To find a crystal among 14 crystals of space group Cm that contain oxygen with a density of 5.404 g/cm³ (within 0.100 g/cm³), I calculated candidates one at a time using SevenNet-l3i5+D3(BJ) in SevenNet.

The table lists the known mean atomic mass for each candidate.

| candidate | mean atomic mass (u) |
|---|---|
| MgZnO2 | 30 |
| ScInO3 | 42 |
| Sc2TaNbO8 | 41 |
| MgZn3O4 | 36 |
| Zn3CdHg2O6 | 67 |
| Zn2CdSn3O6 | 58 |
| MgZn4CdO6 | 41 |
| Ti2SnPb3O9 | 65 |
| AlInO3 | 38 |
| ZnCd2Sn3O6 | 62 |
| In2Cd3SnO8 | 58 |
| ScTaNbAlO8 | 39 |
| Ta3SbN4O4 | 65 |
| NaLi7O4 | 11 |

Among crystals of space group Cm that contain oxygen, a higher mean atomic mass mostly goes with a higher density, at least in earlier results. That is a useful guide here.

1. I began with Ti2SnPb3O9 and got a density of 8.302 g/cm³.
2. Too high. Moving to a lower mean atomic mass, the next candidate is MgZn3O4 at 36 u, giving 4.884 g/cm³.
3. To bring the value up, Sc2TaNbO8 is next, as its mean atomic mass is higher (41 u). The result is 4.893 g/cm³.
4. That is too low, so a crystal with a higher mean atomic mass comes next: ScInO3, whose mean atomic mass is 42 u. It gives 5.393 g/cm³.

With that, the search is over, since this crystal meets the target within tolerance.